Using PBEsol in GPAW, I looked for the biaxial strain in the (001) plane at which the mean nearest-neighbour distance of Si5GeC4 (Imm2) equals 1.9420 Å to within 0.0009 Å. Only the following settings could be computed: -2.25, -1.5, -0.75 and 0 %.

The first calculation, at -0.75 %, comes out at 1.9364 Å.

So far the value was too low. It is well established that stretching a crystal usually moves its atoms apart, so the next setting to try was 0 %, and it gave 1.9424 Å.

This is within the tolerance, so the search is over.

If I interpolate between my runs, the value should be exactly 1.9420 Å near -0.050 %.